We look for the pressure at which the band gap of LiSb3O8 (P2_1/c) reaches 2.88 eV within 0.02 eV, and answer this with r2SCANh calculations in VASP. A relaxation with PBEsol provides the crystal structures used here. The available settings are 0, 3, 6 and 9 GPa, and no others.

We start at 0 GPa and obtain 2.59 eV.

A first result below the target at the outermost setting leaves only one direction open. The search therefore turns to 6 GPa and finds 2.89 eV.

With this value inside the tolerance, no further run is needed.